Runs with SevenNet-l3i5 in SevenNet are made on 10 crystals that contain bromine, one candidate at a time, to find one with a shear modulus of 6.7 GPa to within 0.6 GPa. From earlier work, the formation energy of each candidate is as follows.

\begin{tabular}{lrr}
\hline
candidate & structure & formation energy (eV/atom) \\
\hline
Cs2Rb3KBr6 & Cmmm & -1.7989 \\
Bi4AsBrO4 & C2/m & -0.9020 \\
FeBiBr & Pmn2\_1 & -0.0354 \\
Cs2RbBr3 & I4/mmm & -1.8622 \\
LiCuBr2 & P4/mmm & -0.8724 \\
CsRb3K2Br6 & Cmmm & -1.7898 \\
Cs2AgPBr6 & P4/mmm & -0.9848 \\
HfTiBr6 & Fm-3m & -1.2566 \\
Rb6Br5Cl & C2/m & -1.8109 \\
Li5Br4Cl & I4/mmm & -1.6562 \\
\hline
\end{tabular}

Previous results suggest that, for crystals that contain bromine, the shear modulus is mostly higher where the formation energy is higher. Candidates are picked with this in mind.

We begin with Cs2AgPBr6. Its shear modulus is calculated as 12.0 GPa.

As the result is above the target, the next candidate should have a lower formation energy. HfTiBr6, at -1.2566 eV/atom, comes out at 17.3 GPa.

With HfTiBr6 the value moved away from the target rather than towards it, which shows that formation energy is not the whole story. The search continues. As the result is above the target, the next candidate should have a lower formation energy. Rb6Br5Cl, at -1.8109 eV/atom, comes out at 6.7 GPa.

This crystal is the one sought, and the search ends.